For ZnCd3Te4 (P-43m), the aim is to find the share of Te replaced by S at which the density comes to 5.8 g/cm³ within 0.1 g/cm³. Calculations with PBEsol, carried out in VASP, settle the matter. Runs are possible at no settings other than 0, 25, 50, 75 and 100 %, so the question can be answered only to within the spacing of this set.

Starting at 100 %, one obtains 4.7 g/cm³.

Since the first run used a boundary setting and fell short of the target, there was no choice about the direction in which to proceed. The following run, with 50 %, gave 5.4 g/cm³.

A linear estimate from the last two results places the target at about 21 %, so the next run is made at 25 %, the closest setting available, and gives 5.6 g/cm³.

Since the last step moved towards the target without reaching it, the setting is carried on to 0 %, which yields 5.8 g/cm³.

This lies within the tolerance, and the search ends here.